On the strain along [010] under uniaxial stress required for a given uniaxial stress of YZnIn (Imma)

For YZnIn (Imma), the strain along [010] under uniaxial stress is sought at which the uniaxial stress comes to -0.890 GPa, within 0.090 GPa. Each run is a calculation with CHGNet 0.3.0 in the chgnet package. The set of settings at which calculations were possible is limited to -3, -1.5, +1.5 and +3 %.

Calculated at +1.5 %, the value is 0.355 GPa. At this stage the result is too high. It is known that more stretching needs more tensile stress, and the search therefore moves to -1.5 %. This setting gives -0.457 GPa. A straight line through the last two results reaches the target at about -3.1 %. The nearest available setting is -3 %, which gives -0.919 GPa. The result is therefore within the tolerance, and the search concludes.